# Selecting from crystals that contain strontium by band gap

The target is a band gap of 4.93 eV, within 0.20 eV, among 11 crystals that contain strontium. Each candidate is calculated separately with HSE06 in the unnamed plane-wave code. For each candidate, the mean nearest-neighbour distance is known from earlier calculations:

```
candidate     structure  mean nearest-neighbour distance (Å)
Sr3SiO             Pnma                               2.6816
Sr4Ca2Li3Pt3         P1                               2.8367
SrN6               Fddd                               1.3840
SrO2               Cmcm                               1.8185
SrZn2O3            Cmmm                               2.0391
Sr3GaO            Pm-3m                               2.7826
Sr2SnO4            Cmce                               2.1520
Sr2TiPtO6          I4/m                               2.0770
SrNb6O16           Amm2                               1.9479
SrCaLiPt             Cm                               2.8200
SrCaO2            P-3m1                               2.4760
```

For crystals that contain strontium, earlier results link a larger mean nearest-neighbour distance to lower values of band gap in most cases, which guides the choice of candidate.

Calculated first, SrZn2O3 gives 1.79 eV. The value is too low, so SrN6 is tried next for its smaller mean nearest-neighbour distance of 1.3840 Å. It gives 5.00 eV. Being close enough to 4.93 eV, this crystal ends the search.